A chosen substitution energy sought among lead-doped crystals

Calculations with PBEsol in VASP were used to find, among 11 lead-doped crystals, one whose substitution energy is 7.47 eV, within 0.30 eV. One candidate was calculated at a time.

For each candidate the distance to the site's neighbours was known beforehand from earlier calculations, as shown in the following table.

\begin{tabular}{lrrr}
\hline
candidate & crystal structure & defect & mean distance to neighbours (Å) \\
\hline
In3Bi3S8 & R-3m & Pb-doped, cell of 28 atoms & 2.93 \\
TlPt5Si & P4/mmm & Pb-doped, +2.25\% biaxial strain in the (001) plane, cell of 28 atoms & 2.90 \\
ScZnGaO4 & R3m & Pb-doped, cell of 28 atoms & 2.32 \\
Ti2InN & P6\_3/mmc & Pb-doped, cell of 32 atoms & 3.01 \\
LuNiBi & I-4m2 & Pb-doped, −1\% biaxial strain in the (001) plane, cell of 24 atoms & 2.73 \\
BiSbTe3 & – & Pb-doped, sheet, cell of 20 atoms & 3.17 \\
Al4BSbAs4 & Cm & Pb-doped, cell of 30 atoms & 2.78 \\
Ga2In3N5 & Cm & Pb-doped, cell of 30 atoms & 2.23 \\
Sc2AlN3 & Immm & Pb-doped, cell of 30 atoms & 2.27 \\
In2SbP & R3m & Pb-doped, cell of 28 atoms & 2.82 \\
KNa2BN2 & I4/mmm & Pb-doped, cell of 30 atoms & 2.66 \\
\hline
\end{tabular}

The candidates were chosen with the help of earlier results for lead-doped crystals, in which a larger distance to the site's neighbours mostly goes together with a lower substitution energy.

The first calculation was done for Pb-doped BiSbTe3 and gave a substitution energy of 0.36 eV. Too low a result was obtained, and the next candidate, Pb-doped ScZnGaO4, was picked for its smaller distance to the site's neighbours of 2.32 Å. Its result is 7.32 eV. This lies within the tolerance, and the search was stopped after two runs, with this crystal as the result.